Tuning the volume per atom of Zn4TeS3 (Cm) by biaxial strain in the (001) plane

This brief looks for the biaxial strain in the (001) plane at which Zn4TeS3 (Cm) has a volume per atom of 22.267 Å³, to within 0.030 Å³. The calculations use SevenNet-0 and are run with SevenNet. For reference, the available settings are -3, -2, -1 and 0 %, and no others.

The search starts at 0 %, with a result of 22.469 Å³.

The current value is too high. From physics, stretching a crystal usually gives it more volume, so the search steps to −2 %. This gives 22.057 Å³.

A linear estimate based on the two most recent runs points to about −1.0 %. Running at the nearest setting, −1 %, gives 22.269 Å³.

That is close enough to the target of 22.267 Å³, and the search stops here.